This section follows a search for the biaxial strain in its plane at which the mean nearest-neighbour distance of NbPtS4 (single layer) equals 2.4401 Å within 0.0010 Å, using PET-OMat-S in UPET 0.3.1. We cannot choose the setting freely, because runs are possible only at 0, +1.2, +2.4 and +4.8 %.

The first run, at 0 %, gives 2.4360 Å. Our current result is too low. We know from physics that stretching a crystal usually moves its atoms apart. This points to +2.4 % as the next setting, and the calculation gives 2.4447 Å. The linear estimate from the last two runs is about +1.1 %. The nearest available setting is +1.2 %, and there the value is 2.4398 Å. Since this lies within the tolerance, no further runs are needed. In total the search took three runs.